**Finding a crystal with a chosen net spin moment per atom among crystals that contain manganese**

Among 9 crystals that contain manganese, one with a net spin moment per atom of 0.404 μB, within 0.040 μB, is to be found. Candidates are calculated one by one with PBEsol in Quantum ESPRESSO.

From earlier calculations we already know the density of states near the Fermi level of every candidate. These values are collected in the following table.

```
candidate   structure  DOS within 0.2 eV of the Fermi level (states/eV per atom)
SrMn2P2         P-3m1                                                       0.68
Mn2AlCu          Pmmm                                                       0.80
Mn3Ni2AgP3       Amm2                                                       0.64
MnFeB8           P2/m                                                       0.19
Mg4MnO5        I4/mmm                                                       0.05
MnGa           P4/mmm                                                       0.47
Mn2NiSe2S        P3m1                                                       0.44
Mg2MnB6          C2/m                                                       0.33
LiMn2NiSb2        R3m                                                       0.46
```

For crystals that contain manganese, earlier results suggest that the net spin moment per atom tends to be larger when the density of states near the Fermi level is higher. We let this guide the search.

The first candidate is MnFeB8, and its net spin moment per atom comes out as 0.045 μB. This is too low, so we turn to a crystal with a higher density of states near the Fermi level: Mg2MnB6, with 0.33 states/eV per atom. It gives 0.263 μB. Drawing a straight line through the last two points, we expect the target near a density of states near the Fermi level of 0.42 states/eV per atom. The closest remaining candidate is Mn2NiSe2S, at 0.44 states/eV per atom, which yields 1.294 μB. After three runs, the search ends without finding the crystal. The rule we followed and the values already computed point to a density of states near the Fermi level somewhere between 0.33 states/eV per atom and 0.44 states/eV per atom. None of the remaining candidates lies in that window. Of all the results, that of Mg2MnB6 came closest, at 0.263 μB.